Aim of these runs: find the biaxial strain in the (0001) plane at which the band gap of RbLaS2 (R-3m) comes to 2.568 eV within 0.009 eV. Method: PBE, program: VASP 6.6.1. Runs are possible at -2, -1, 0, +1 and +2 % only, so I have to work with those points.

I start at 0 %, which gives 2.670 eV. Too high, and the direction is unknown after one run. Second run at +2 %: 2.743 eV. Taking the last two points as a straight line puts the target at roughly -2.8 %, so I go to -2 %, the nearest setting. It gives 2.566 eV. That is inside the tolerance, and I need no further runs.

All runs described above are listed below in the order I made them.

| strain (%) | band gap (eV) |
|---|---|
| 0 | 2.670 |
| 2 | 2.743 |
| -2 | 2.566 |